Which of 11 films with (010) faces has a work function of 3.8 eV, within 0.1 eV? We answer this by calculating the work function with PBE in GPAW, one candidate after the other.

The table below lists the mean nearest-neighbour distance of every candidate, as known from earlier calculations.

| candidate | crystal structure | film | mean nearest-neighbour distance (Å) |
|---|---|---|---|
| MoSiGe(010) | Cmmm | 4.0 Å | 2.558 |
| W2Mo(010) | Cmmm | 19.1 Å | 2.707 |
| WSiGe(010) | Fmm2 | 20.9 Å | 2.598 |
| AlAu(010) | P2_1/m | 5.2 Å | 2.560 |
| W2Si3Ge(010) | Amm2 | 9.2 Å | 2.544 |
| Pt2SiGe(010) | P2_1/m | 5.5 Å | 2.430 |
| ZrTe(010) | Pnma | 7.6 Å | 2.820 |
| CuAsS(010) | Pnma | 7.7 Å | 2.264 |
| YGe(010) | Cmcm | 16.1 Å | 2.850 |
| PdPtSiGe(010) | Pmc2_1 | 18.5 Å | 2.446 |
| Ca2GeSn(010) | Amm2 | 9.4 Å | 2.922 |

To choose the next candidate, the workflow relies on earlier results for films with (010) faces: in these, a larger mean nearest-neighbour distance mostly comes with a smaller work function.

We start with WSiGe(010), which gives 4.4 eV. Since the value is too high, we pick ZrTe(010), whose mean nearest-neighbour distance is larger at 2.820 Å. The calculation gives 3.8 eV. Its result is within the tolerance, so the search stops here with this crystal as the answer.